### Screening crystals that contain indium for a target minimum direct gap

The workflow calculates the minimum direct gap of 10 crystals that contain indium, one at a time. It stops when a result lies within 0.1 eV of 0.8 eV. The calculations use LDA in GPAW 26.7.0. The calculations start from structures that had already been relaxed with r2SCAN+D3(BJ).

The search uses the known mean atomic mass of each candidate, given below.

| candidate | mean atomic mass (u) |
|---|---|
| AlIn7Se8 (Cm) | 91.41 |
| In4TeSeS2 (Cm) | 91.25 |
| In8Te2Se3S3 (Cm) | 94.18 |
| Mg2In2Te2Se3 (P-3m1) | 85.60 |
| AlIn7Te8 (Cm) | 115.72 |
| AlIn7S8 (Cm) | 67.95 |
| In8TeSe6S (Cm) | 97.00 |
| Ga3InSe4 (P3m1) | 79.98 |
| Ga3InS4 (P3m1) | 56.53 |
| InCuBr4 (C2/m) | 83.00 |

Earlier results cover crystals that contain indium. They show that a higher mean atomic mass mostly comes with a smaller minimum direct gap. The workflow uses this to pick candidates. The first candidate is AlIn7Se8. Its minimum direct gap comes out as 0.4 eV. The result lies below the target. The search moves to a lower mean atomic mass. The next candidate is AlIn7S8, with 67.95 u. It yields 0.8 eV. This crystal is the one that was looked for. The search ends here.